Using SevenNet-0 in SevenNet 0.13.0, we look for the biaxial strain in the (0001) plane at which Co4NiSi10 (R-3m) reaches a density of 4.79 g/cm³, allowing a deviation of 0.01 g/cm³. The calculations can only be run at the following settings: 0, +1, +2 and +3 %.

We start at 0 % and obtain 4.92 g/cm³. Our current result is too high. We know from physics that stretching a crystal usually lowers its density. This points to +2 % as the next setting, and the calculation gives 4.84 g/cm³. A straight line through the last two runs reaches the target at about +3.2 %. The nearest setting available is +3 %, which gives 4.79 g/cm³. Since this lies within the tolerance, no further runs are needed. In total the search took three runs.